A wanted volume per atom for AlInO3 (R3c) by adjusting the strain along [1-100] under uniaxial stress

At which strain along [1-100] under uniaxial stress does the volume per atom of AlInO3 (R3c) reach 10.52 Å³, within 0.01 Å³? Runs with SevenNet-0 in SevenNet answer this. The available settings are -1, 0, +1 and +2 %. No other setting can be run.

At 0 %, the first calculation gives 10.56 Å³. It is known that stretching a crystal usually gives it more volume. Because the current value is too high, the next run used −1 % and obtained 10.52 Å³. Since the result is within the tolerance, the search ends.